**Refractive index among crystals that contain platinum**

Search among 11 crystals that contain platinum for a refractive index of 4.233, within 0.100. Each refractive index is calculated separately, with PBE in the unnamed plane-wave code.

The table lists the minimum direct gap of each candidate. The values come from earlier calculations.

```
candidate              minimum direct gap (eV)
Rb2PtF6 (P-3m1)                           2.61
TiPtSn (half-Heusler)                     1.45
K2PtF6 (P-3m1)                            2.54
ZrPtSn (half-Heusler)                     1.59
Cs3RbPt2Cl12 (P-4m2)                      1.99
Ag2PtF6 (P-3m1)                           2.14
Cs2PtCl6 (Fm-3m)                          2.02
HfPtSi (half-Heusler)                     2.14
Na2PtO2 (Immm)                            1.96
Cs2PtF6 (P-3m1)                           2.66
HfPtSn (half-Heusler)                     1.85
```

Earlier data on crystals that contain platinum help here. Those with a larger minimum direct gap tend to have a lower refractive index. So the minimum direct gap points to the next candidate.

Start with Ag2PtF6. Result: 1.911. The value falls short. The choice moves to a smaller minimum direct gap: TiPtSn, at 1.45 eV. It gives 4.550. From the last two results, a straight line gives a minimum direct gap of about 1.53 eV. The candidate ZrPtSn, at 1.59 eV, is nearest. It gives 4.177. This crystal matches the target 4.233. The search stops after three runs.